### Selecting one of the crystals of space group I4/mmm that contain iodine by its density

We looked for a crystal with a density of 4.748 g/cm³, within 0.100 g/cm³, among 13 crystals of space group I4/mmm that contain iodine. Each candidate was calculated in turn with PBEsol in VASP 6.6.1. The values of the mean atomic mass, known in advance for each candidate, are collected below.

| candidate | mean atomic mass (u) |
|---|---|
| Cs2RbI3 | 122.0 |
| Cs2Cd2I5Br | 120.5 |
| Li4I2O | 42.5 |
| K3IBr2 | 67.3 |
| Na2Li2I2O | 47.1 |
| Ag3IBr2 | 101.7 |
| Cs3Rb2I3Br2 | 111.0 |
| Ba2MgI2Cl4 | 77.2 |
| Cu3IBr2 | 79.6 |
| Cs2PdI6 | 126.0 |
| Au3IBr2 | 146.3 |
| CsI3 | 128.4 |
| Mg4CI4 | 68.5 |

Among crystals of space group I4/mmm that contain iodine, a higher mean atomic mass had mostly gone with a higher density in earlier results. The choice of candidates followed this trend.

1. Starting with Li4I2O, the calculation gave 3.951 g/cm³.
2. As the value was below the target, Na2Li2I2O was calculated next, having a higher mean atomic mass, 47.1 u. It gave 3.612 g/cm³.
3. Against expectation, the result for Na2Li2I2O lay further from the target, showing that the mean atomic mass was not all that counted. Further candidates followed. Since the result was too low, the search moved to K3IBr2, a crystal with a higher mean atomic mass of 67.3 u. Its value was 2.938 g/cm³.
4. With K3IBr2, the search moved away from the target, contrary to the rule of thumb. The mean atomic mass clearly did not account for everything, and the search continued. Since the result was too low, the search moved to Ag3IBr2, a crystal with a higher mean atomic mass of 101.7 u. Its value was 6.967 g/cm³.
5. A straight line through the two most recent results met the target at a mean atomic mass of about 82.8 u. Since Cu3IBr2 came nearest with 79.6 u, it was taken next and gave 6.743 g/cm³.
6. This was too high, so a crystal with a lower mean atomic mass was taken next: Mg4CI4, whose mean atomic mass was 68.5 u. It gave 4.785 g/cm³.

This crystal was therefore the one sought, and the search ended after six runs.